## Candidate selection for a required Debye temperature among crystals of space group R3 that contain oxygen

Which of 9 crystals of space group R3 that contain oxygen has a Debye temperature of 636.5 K, within 10.0 K? Candidates are calculated one by one, using SevenNet-l3i5 in SevenNet.

For each candidate, the mean nearest-neighbour distance from previous calculations is tabulated below.

```
candidate  mean nearest-neighbour distance (Å)
Zn2GePbO6                                1.984
ZrTiCo2O6                                1.992
GeSb2O6                                  1.995
NaAgBi2O6                                2.196
YScAlBiO6                                2.050
Zn3TeO6                                  1.988
TiAl3O6                                  1.896
ScAlGa2O6                                1.942
LuGaIn2O6                                2.079
```

For crystals of space group R3 that contain oxygen, previous results indicate that the Debye temperature is mostly lower where the mean nearest-neighbour distance is larger. The choice of the next candidate follows this trend. Starting with YScAlBiO6, the Debye temperature comes out at 444.0 K. This is below the target, so a crystal with a smaller mean nearest-neighbour distance was chosen next: ScAlGa2O6, whose mean nearest-neighbour distance is 1.942 Å. It gives 632.1 K. That matches the target of 636.5 K, so this is the crystal being looked for.